Which of 10 crystals that contain aluminium has an estimated Vickers hardness of 3.1 GPa, within 0.3 GPa? We calculate the estimated Vickers hardness for one candidate at a time, using SevenNet-l3i5 in SevenNet.

Earlier calculations give the formation energy of each candidate. The table below lists these values.

| candidate | formation energy (eV/atom) |
|---|---|
| AlGa3In2Sb6 (Cm) | −0.125 |
| AlGa4SbP4 (Cm) | −0.372 |
| Al4AsP3 (Amm2) | −0.608 |
| AlIn5As4N2 (Pmm2) | −0.092 |
| AlIn2SbAs2 (Imm2) | −0.234 |
| Al5GaSb3As3 (Pm) | −0.289 |
| Al4SbP3 (Amm2) | −0.471 |
| Al4PN3 (Pm) | −1.020 |
| Al3GaSb2As2 (Pmm2) | −0.282 |
| Al2Ga4PN5 (P1) | −0.586 |

In earlier results for crystals that contain aluminium, crystals with a higher formation energy mostly show a lower estimated Vickers hardness. The choice of candidate follows this trend.

1. First in line is Al4AsP3. The calculated estimated Vickers hardness is 5.8 GPa.
2. Too high. To bring the value down, we move to a higher formation energy. The next candidate is AlGa4SbP4 with −0.372 eV/atom, and it gives 5.4 GPa.
3. That is too high, so next we pick a crystal with a higher formation energy: AlGa3In2Sb6, at −0.125 eV/atom. It gives 2.4 GPa.
4. The last two results define a straight line. It reaches the target at a formation energy of roughly −0.183 eV/atom, so we take AlIn2SbAs2, with −0.234 eV/atom. The result is 3.1 GPa.

The result lies within the tolerance, so we have found the crystal we wanted after four runs.